# LaS (rock salt): adjusting the share of La replaced by Y to match a given entropy at 298 K

The task: find the share of La replaced by Y at which LaS (rock salt) has an entropy at 298 K of 31.34 J/(K·mol of atoms), give or take 0.20 J/(K·mol of atoms). Each trial is a PBEsol calculation run in VASP. The available settings are limited to 0, 25, 50, 75 and 100 %.

At 0 %, the first calculation gives 32.93 J/(K·mol of atoms). We began at one end of the range and got a value above the target. The search can only continue in one direction now. Trying 25 % gives 32.60 J/(K·mol of atoms). Still short of the target after a step in the right direction. We try 50 %, further on, and get 31.95 J/(K·mol of atoms). Drawing a straight line through the last two points, we expect the target near 73 %. We run the closest setting, 75 %, and get 30.92 J/(K·mol of atoms). The search ends without a match. The target of 31.34 J/(K·mol of atoms) falls between 50 % and 75 %, two neighbouring settings, and neither is close enough. The better of them is 75 %, at 30.92 J/(K·mol of atoms). A straight line between their results crosses the target at about 65 %.

The runs described above are summarised below, from first to last.

<table>
<tr><th>share replaced (%)</th><th>entropy at 298 K (J/(K·mol of atoms))</th></tr>
<tr><td>0</td><td>32.93</td></tr>
<tr><td>25</td><td>32.60</td></tr>
<tr><td>50</td><td>31.95</td></tr>
<tr><td>75</td><td>30.92</td></tr>
</table>